## Looking through crystals that contain strontium for a target elastic constant C11

The question was which of 13 crystals that contain strontium comes to an elastic constant C11 of 72.43 GPa, within 10.00 GPa. I calculated the elastic constant C11 one candidate at a time with SevenNet-l3i5 in SevenNet.

For each candidate, the mean nearest-neighbour distance is known from earlier calculations. Here they are:

\begin{tabular}{lrr}
\hline
candidate & structure & mean nearest-neighbour distance (Å) \\
\hline
BaSrAs & I4/mmm & 3.239 \\
SrNb2PbO6 & P4/mmm & 2.207 \\
BaSr2O3 & P-3m1 & 2.650 \\
SrZrAl2O6 & P4/mmm & 2.000 \\
Ba2SrZr3O9 & P4/mmm & 2.285 \\
Sr2AsF & P4/mmm & 2.721 \\
SrHfAl2O6 & P4/mmm & 1.988 \\
Sr6SiGeO2 & P4/mmm & 2.747 \\
BaSrTa2O6 & P4/mmm & 2.211 \\
Ba2SrHf3O9 & P-3m1 & 2.260 \\
SrMg2N2 & P4mm & 2.184 \\
Sr3ZrTi2O9 & P-3m1 & 2.141 \\
Sr2CdSi2O7 & P-42\_1m & 1.839 \\
\hline
\end{tabular}

In earlier results for crystals that contain strontium, the ones with a larger mean nearest-neighbour distance mostly have a lower elastic constant C11, so I picked candidates with that in mind.

The first candidate was SrNb2PbO6, with an elastic constant C11 of 319.24 GPa.

That is too high, so next I took a crystal with a larger mean nearest-neighbour distance: BaSrAs, whose mean nearest-neighbour distance is 3.239 Å. It gave 36.57 GPa.

Being too low, the result pointed to a crystal with a smaller mean nearest-neighbour distance. That was Sr6SiGeO2, at 2.747 Å, with a result of 73.82 GPa.

This is therefore the crystal the search was meant to find, reached after three runs.